# Which of the crystals of space group P4/mmm has the formation energy we want?

Our task is to find, among 13 crystals of space group P4/mmm, a crystal whose formation energy is -2.99 eV/atom, within 0.10 eV/atom. We use PBE in Quantum ESPRESSO and calculate one candidate after another. The table below lists the mean nearest-neighbour distance for each candidate, taken from earlier calculations.

```
candidate,mean nearest-neighbour distance (Å)
Na2TaNbO6,2.150
FeRuSi4,2.338
LaYFe2O6,2.067
K2FeCuF6,2.179
TlAuBi2,3.381
ZrTiPb2O6,2.161
YTaPb2O6,2.205
SrCdO2,2.484
La2ScGaO6,2.129
Ba2TaSbO6,2.248
FeNiAu2,2.721
TaNbN2,2.207
K2FeCuCl6,2.611
```

We can use a trend seen in earlier results for crystals of space group P4/mmm. Those with a larger mean nearest-neighbour distance mostly have a higher formation energy, which tells us where to look.

1. First we calculate SrCdO2 and get a formation energy of -1.84 eV/atom.
2. The value is above the target. We move to a smaller mean nearest-neighbour distance and pick La2ScGaO6, with 2.129 Å, which gives -2.95 eV/atom.

This crystal matches the target of -2.99 eV/atom, so we are done after two runs.